Suppose we need the Fermi velocity of NbN (rock salt) to be 8.05 ×10⁵ m/s, within 0.01 ×10⁵ m/s. Calculations with PBE in VASP 6.6.1 tell us which pressure achieves this. Calculations are available only at the following settings: 0, 1.5, 3 and 4.5 GPa.

The first run, at 0 GPa, gives 7.96 ×10⁵ m/s. The opening run was placed at the edge of the range of settings. Its result fell short of the target, which leaves only the settings on one side to explore. Moving to 3 GPa gives 8.05 ×10⁵ m/s. The result lies within the tolerance of the target value, so no further runs are needed.